**Finding the pressure that gives SiC (wurtzite) the wanted band gap**

The band gap of SiC (wurtzite) should come to 2.083 eV, within 0.005 eV. I searched for the pressure that does this, using PBEsol in Quantum ESPRESSO. Keep in mind that the settings are limited to 0, 5, 10 and 15 GPa.

I began with a run at 0 GPa. It came out at 2.122 eV. The first run used a setting at one end of the range, and its value was too high. So only settings on one side are left. Next I tried 5 GPa. It gives 2.083 eV. This lies within the tolerance of the target. The search took two runs.